Which of the 11 crystals of space group I-4 has a minimum direct gap within 0.2 eV of 2.2 eV? I calculated the candidates in turn with r2SCAN+rVV10, using VASP 6.6.1.

The mean atomic mass is already known for all candidates:

```
candidate,mean atomic mass (u)
AlPS4,31.03
AlPO4,20.33
Ga2HgS4,66.90
Ga2HgSe4,93.70
Ga2HgTe4,121.49
AlGaAg2S4,55.09
BPO4,17.63
CuAgHgSiSe4,89.50
Na2AlGaS4,33.87
AlGaAu2S4,77.36
ZnCuAgSiSe4,72.60
```

The choice of the next candidate is guided by earlier results for crystals of space group I-4, in which a higher mean atomic mass mostly coincided with a smaller minimum direct gap.

For the first candidate, ZnCuAgSiSe4, the minimum direct gap comes out as 0.7 eV. The value is too low. Moving to a lower mean atomic mass, the next candidate was Ga2HgS4, with 66.90 u, and it gave 2.1 eV. That matches the target of 2.2 eV, so this crystal is the one looked for.